Aim: among 8 crystals of the WC type that contain nickel, find one with a lattice parameter c of 3.8079 Å (tolerance 0.0200 Å). Each candidate is calculated in turn with MACE-MPA-0, using MACE.

The table gives the mean atomic mass of every candidate, already known before the search.

```
candidate  mean atomic mass (u)
NiCu                      61.12
NiPt                     126.89
AlNi                      42.84
NiPd                      82.56
FeNi                      57.27
InNi                      86.76
NiAu                     127.83
MnNi                      56.82
```

Past results for crystals of the WC type that contain nickel: where the mean atomic mass is higher, the lattice parameter c is mostly larger too. Choosing candidates on that basis.

First candidate: MnNi, lattice parameter c 4.0811 Å. Too high, so next a crystal with a lower mean atomic mass: AlNi (mean atomic mass 42.84 u), which gives 3.8041 Å. This is the crystal sought (target 3.8079 Å). Search stopped after two runs.